Determination of the strain along [010] under uniaxial stress that gives Ba2TaBiO6 (C2/m) a specified minimum direct gap

The question considered here is the strain along [010] under uniaxial stress at which Ba2TaBiO6 (C2/m) attains a minimum direct gap of 2.123 eV, with a tolerance of 0.010 eV. Calculations with PBEsol, carried out in VASP, are used to answer it. Calculations are available only at -4.5, -3, -1.5 and 0 %.

The first run, at 0 %, gives 2.420 eV.

A value that is too high at the very edge of the range leaves only one direction open. Accordingly, -3 % is tried next, with a result of 2.218 eV.

On a linear estimate from the last two points, the target would be met at about -4.4 %. A run at -4.5 %, the nearest setting available, gives 2.121 eV.

This is within the tolerance of the target, and the search ends here.